To find the share of Si replaced by Ge that brings the formation energy of Si2N2O (Cmc2_1) to -1.22 eV/atom (within 0.04 eV/atom), I ran a series of PBEsol calculations in VASP. Keep in mind that I can only compute at 0, 25, 50 and 75 %.

First I tried 25 %. That gives -1.49 eV/atom.

That falls short of the target. With only one run the direction is unknown, so I checked 75 %, which gives -0.94 eV/atom.

The straight line through the last two results hits the target around 50 %. The closest setting is 50 %, and that gives -1.22 eV/atom.

That meets the target within the tolerance, after three runs.